Calculations at the PBEsol level with the unnamed code were used to find the biaxial strain in the (001) plane for which the density of Ga8In2Sb5As5 (Cm) equals 5.373 g/cm³ to within 0.010 g/cm³. The available settings are restricted to -2, -1, 0, +1 and +2 %.

The first calculation, performed at 0 %, yielded 5.505 g/cm³. The value obtained so far was too high. Since stretching a crystal usually lowers its density, the search moved to +2 %, which gave 5.379 g/cm³. With this value, the target is reproduced within the tolerance, and the search was terminated.